### Setting the strain along [0001] under uniaxial stress for a target volume per atom in AlGaO3 (R3c)

We look for the strain along [0001] under uniaxial stress that gives AlGaO3 (R3c) a volume per atom of 9.32 Å³, within 0.01 Å³, using PBE calculations in VASP. The available runs cover -3, -2, -1 and 0 % and nothing in between.

At 0 %, the first calculation yields 9.39 Å³. It is known that stretching a crystal usually gives it more volume. With the current value too high, the search moves to −2 % and obtains 9.27 Å³. Treating the change between the last two runs as linear, we expect the target near −1.2 %. The run at −1 %, the nearest available, gives 9.33 Å³. This result falls inside the tolerance, and the search stops here.